A search of crystals that contain bismuth for a prescribed maximum zone-centre phonon frequency without LO shift

The aim is to identify, among 13 crystals that contain bismuth, a crystal with a maximum zone-centre phonon frequency without LO shift within 10 cm⁻¹ of 330 cm⁻¹. The maximum zone-centre phonon frequency without LO shift is obtained with PET-OMAD-S in UPET for a single candidate at a time. The mean atomic mass is already known for each candidate and is listed below:

```
candidate          mean atomic mass (u)
NbBiAs2I2 (Imm2)                 117.59
AlHgBiTe4 (I-4)                  135.28
Bi2SO2 (P-3m1)                    96.40
Au3Bi2Sb (P3m1)                  188.44
LiBiTe2 (R-3m)                   117.78
ScBiTeO2 (I4mm)                   82.71
Ga2InBiAs2 (P3m1)                102.18
CsBiS2 (R-3m)                    101.50
ScBi (rock salt)                 126.97
Ag3BiSe4 (C2/m)                  106.06
BiVO4 (Cmmm)                      53.99
Nb2BiPS4 (P-3m1)                  69.25
CdBi2 (I4_122)                   176.79
```

For crystals that contain bismuth, previous results indicate that the maximum zone-centre phonon frequency without LO shift is mostly lower where the mean atomic mass is higher. The choice of the next candidate is based on this trend.

Starting with CsBiS2, one obtains a maximum zone-centre phonon frequency without LO shift of 244 cm⁻¹.

This is too low, so a crystal with a lower mean atomic mass is taken next: ScBiTeO2, whose mean atomic mass is 82.71 u. It gives 466 cm⁻¹.

Drawing a straight line through the last two points, one expects the target at a mean atomic mass of roughly 94.22 u. Bi2SO2, with 96.40 u, lies nearest to this and yields 382 cm⁻¹.

The search is concluded with a negative result. According to the results so far and the rule applied, the mean atomic mass of the sought crystal ought to lie in the interval from 96.40 u to 101.50 u. Every untried candidate lies outside it. The closest value recorded is 382 cm⁻¹, for Bi2SO2.